I looked for one of 11 crystals of space group P3m1 that contain silver with an elastic constant C11 of 130 GPa within 4 GPa, calculating the candidates one by one with SevenNet-0 in SevenNet 0.13.0. The table below gives the formation energy for each candidate, taken from earlier calculations.

```
candidate    formation energy (eV/atom)
Co7Ag2Sn2Bi                        0.29
ScAgS2                            −1.23
Ta2Cu3Ag                           0.24
CuAg2Sn                            0.13
AlCoAg                            −0.01
AgRh2Ru                            0.23
Zr2Cu3Ag                           0.20
Cu2AgRu                            0.28
Nb2Cu3Ag                           0.22
In2NiAgPd                         −0.23
LiGa2AgO4                         −1.42
```

Past results for crystals of space group P3m1 that contain silver show the formation energy and elastic constant C11 rising together for the most part, with a higher formation energy generally meaning a higher elastic constant C11. That shaped the order of the search.

The search began with Co7Ag2Sn2Bi, giving 191 GPa. Since the result is above the target, I picked AlCoAg, whose formation energy is lower, at −0.01 eV/atom. It came out at 186 GPa. Too high, so I moved to a crystal with a lower formation energy, namely In2NiAgPd (−0.23 eV/atom), which gave 118 GPa. No luck, I'm sorry to say. The search is done, and whilst the results and the guiding rule suggest a formation energy somewhere from −0.23 eV/atom to −0.01 eV/atom, there isn't an untried candidate within those bounds. Of everything tested, In2NiAgPd came nearest, at 118 GPa.